## Finding a crystal with the wanted effective hole mass among crystals of four elements

Out of 16 crystals of four elements, I wanted one whose effective hole mass came to 0.737 mₑ within 0.060 mₑ. I ran r2SCAN calculations in VASP, one candidate after another. Earlier calculations had given the minimum direct gap for every candidate, listed below.

| candidate | structure | minimum direct gap (eV) |
|---|---|---|
| AlB4P4N | R3m | 2.296 |
| Na2TaNbS6 | R3 | 1.326 |
| Mg4TiSiO8 | P3m1 | 5.133 |
| TaNbAl2O8 | Immm | 2.027 |
| ZrTiPb2O6 | Fm-3m | 2.917 |
| Cd4Te2SeS | R3m | 0.501 |
| Ge4Sn3Te6Se | Cm | 0.453 |
| ZnInSiN3 | Cc | 2.330 |
| Cs4ZnAsP | R3m | 1.379 |
| ZnBeSn2As4 | I-4 | 0.788 |
| AlInCu2Te4 | I-4 | 0.959 |
| Al3Ga2InP6 | P31m | 2.085 |
| KLiSn4Br10 | I422 | 2.717 |
| NaCuH2S2 | Pm | 1.954 |
| HfAl2PbO6 | I-42m | 3.660 |
| Sr3Zr2PbO9 | P4/mmm | 2.182 |

For crystals of four elements, a larger minimum direct gap had mostly gone with a larger effective hole mass in earlier results. I chose candidates with that in mind.

The search began with AlInCu2Te4, for which I got 0.227 mₑ. The result fell short, so the next pick was NaCuH2S2, which has a larger minimum direct gap (1.954 eV). That gave 0.688 mₑ. With 0.688 mₑ, NaCuH2S2 met the target, and I stopped there after two runs.